### Crystals of four elements screened for a target effective hole mass

Which of the 11 crystals of four elements reaches an effective hole mass of 1.4 mₑ, within 0.1 mₑ? The candidates are calculated in turn with PBEsol, using GPAW 26.7.0. Values of the minimum direct gap from earlier calculations are available for all candidates and are listed below.

| candidate | minimum direct gap (eV) |
|---|---|
| CdHgSn2Te4 (Cm) | 0.6 |
| MgZnGe2O4 (P3m1) | 1.0 |
| YScIn2N4 (Cm) | 1.3 |
| MgTiIn2S6 (R3) | 1.1 |
| CsSnI2Cl (Pmmm) | 1.6 |
| AlGaInAs3 (Cm) | 0.5 |
| B4Sb2AsP (I-42m) | 0.7 |
| HfSi2SnO8 (Imm2) | 2.8 |
| MgZn2Pb3Te6 (P3m1) | 0.8 |
| Zn2Sn2SeS3 (P3m1) | 1.2 |
| Al8Sb4AsP3 (R3m) | 0.4 |

The choice is guided by earlier results for crystals of four elements, which show that those with a larger minimum direct gap mostly have a larger effective hole mass. The calculation for B4Sb2AsP, the first candidate, yields 0.2 mₑ. Too low. We move to a larger minimum direct gap and take CsSnI2Cl, whose minimum direct gap is 1.6 eV. The result is 0.3 mₑ. This is too low, so a crystal with a larger minimum direct gap is chosen next: HfSi2SnO8, with a minimum direct gap of 2.8 eV. It gives 1.6 mₑ. The search is therefore concluded without a crystal that meets the target of 1.4 mₑ. On the evidence collected and by the search rule, the minimum direct gap of the wanted crystal should lie between 1.6 eV and 2.8 eV. No candidate that has not yet been computed lies in this range. Of the crystals examined, HfSi2SnO8 came closest, with 1.6 mₑ.